The question is at which pressure the lattice parameter a of CeO2 (fluorite) reaches 5.316 Å, within 0.002 Å. Calculations with LDA in GPAW are used to answer it. It should be recorded that runs were possible at 0, 2, 4 and 6 GPa and at no other settings.

The initial run at 0 GPa returned 5.366 Å. The present result is too high, and because pressure usually shortens the lattice parameters, the appropriate side of the range is clear. The next run, at 2 GPa, returned 5.349 Å. A straight line through the last two runs reaches the target at about 5.9 GPa. The nearest available setting, 6 GPa, gave 5.317 Å. The target is thus met within the tolerance, and the search concludes.

The table below records each of these runs in the sequence in which it was performed.

```
pressure (GPa)	a (Å)
0	5.366
2	5.349
6	5.317
```